# Picking a crystal with a set maximum zone-centre phonon frequency without LO shift from crystals of space group C2/m

Here the task is to pick, out of 10 crystals of space group C2/m, one whose maximum zone-centre phonon frequency without LO shift is 688.4 cm⁻¹, within 20.0 cm⁻¹. Each candidate is run separately with PBEsol in VASP. For all candidates, the mean atomic mass is known beforehand:

```
candidate,mean atomic mass (u)
Sr2PtTeO6,59.39
Li2CdSiO4,27.30
Li5SbO5,21.50
CoIr,125.58
Na2AlGaO4,25.84
Si3SnO8,27.58
Al4RuOs,66.54
ScAlInN3,38.13
YAl2InN4,39.21
AgAu6,184.24
```

Earlier results for crystals of space group C2/m show that those with a higher mean atomic mass mostly have a lower maximum zone-centre phonon frequency without LO shift, which helps guide the choice.

A first run on Sr2PtTeO6 yields 647.9 cm⁻¹. That is too low, so a crystal with a lower mean atomic mass comes next: YAl2InN4, whose mean atomic mass is 39.21 u. It gives 637.3 cm⁻¹. That moved away from the target for YAl2InN4, so the rule based on mean atomic mass clearly has limits. Since the result is below the target, I picked Li2CdSiO4, with a lower mean atomic mass of 27.30 u, and got 680.2 cm⁻¹. Close enough: this is the crystal that was wanted.